Which of 10 crystals of space group I-4m2 has a transverse speed of sound of 2.347 km/s, within 0.070 km/s? Candidates are calculated one at a time with PBEsol in VASP. Previous calculations give these mean nearest-neighbour distances for the candidates.

| candidate | mean nearest-neighbour distance (Å) |
|---|---|
| MgCd4Se5 | 2.62 |
| Al4GaSb2As3 | 2.53 |
| AlIn2Sb2P | 2.63 |
| Sc2AsPO8 | 1.71 |
| Al2GaSb2As | 2.57 |
| AlB2As3 | 2.16 |
| TiPtRuSi2 | 2.44 |
| HfPtRuSi2 | 2.46 |
| Mg3Se2S | 2.51 |
| ZrPtRuSi2 | 2.47 |

Guiding the choice: in earlier results for crystals of space group I-4m2, those with a larger mean nearest-neighbour distance mostly had a lower transverse speed of sound. AlB2As3 is calculated first and gives 4.043 km/s. The result lies above the target, so the search moves to a larger mean nearest-neighbour distance. AlIn2Sb2P, at 2.63 Å, gives 2.305 km/s. That matches the target within tolerance, and the search ends with this crystal.